This section looks for the pressure that gives Sr2HfTiO6 (P4/mmm) a change in volume per atom of -1.7 %, within 0.2 %. All runs use PBE in SIESTA. Calculations are available only at 3, 6, 9 and 12 GPa.

The first run is at 9 GPa. It gives -4.8 %. The target is higher than this. To learn which way to go, a second run is made at 6 GPa. It yields -3.3 %. The last two runs define a straight line. It meets the target at about 2.8 GPa. The next run is at 3 GPa, the nearest available setting, and gives -1.7 %. The result matches the target of -1.7 % within the tolerance. No further run is needed.